For Si3Ge2O10 (C2), the biaxial strain in the (001) plane is varied until the volume per atom is 22.618 Å³ within 0.040 Å³. Each run is a MACE-MPA-0 calculation in MACE. Possible settings: -0.5, 0, +0.5 and +1 % only.

At 0 % the result is 22.117 Å³. Current result too low, and stretching a crystal usually gives it more volume, so the search moves to +1 %. Result: 22.645 Å³. Close enough to 22.618 Å³, and the search stops here. By interpolation between the runs, the setting for exactly 22.618 Å³ is about +0.949 %.